Search of crystals of space group P2/m by density

Task: among 10 crystals of space group P2/m, find one with a density of 8.54 g/cm³, within 0.40 g/cm³. Each candidate is calculated in turn with LDA in VASP. The mean atomic mass of each candidate is already known:

<table>
<tr><th>candidate</th><th>mean atomic mass (u)</th></tr>
<tr><td>GePb3</td><td>174</td></tr>
<tr><td>YScB2N4</td><td>26</td></tr>
<tr><td>Fe3NiAu4</td><td>127</td></tr>
<tr><td>WMo7</td><td>107</td></tr>
<tr><td>Fe3Ni3Au2</td><td>92</td></tr>
<tr><td>HfTi2CrN4</td><td>48</td></tr>
<tr><td>Al3Cu2Ag</td><td>53</td></tr>
<tr><td>HfSi3O8</td><td>33</td></tr>
<tr><td>TaW5</td><td>183</td></tr>
<tr><td>FeCo2Ni3</td><td>58</td></tr>
</table>

Earlier results for crystals of space group P2/m show that a higher mean atomic mass mostly goes with a higher density. We use this to choose. Start with Fe3Ni3Au2. The result is 12.59 g/cm³. This is too high, so we need a lower mean atomic mass. HfTi2CrN4 has 48 u. Its result is 8.44 g/cm³. This crystal fits. The search stops here.